Which biaxial strain in the (100) plane brings the density of SnO2 (rutile) to 6.952 g/cm³, within 0.006 g/cm³, was established by successive LDA calculations with SIESTA. Only the settings -2.25, -1.5, -0.75 and 0 % can be examined, as the runs are restricted to these values.

The first calculation, at -1.5 %, gives 6.909 g/cm³. It is known that stretching a crystal usually lowers its density. As the result so far was too low, the search continued with -2.25 %, yielding 6.954 g/cm³. This lies within the tolerance, and the search ended there. Exactly 6.952 g/cm³ would correspond, by interpolation between the runs, to roughly -2.217 %.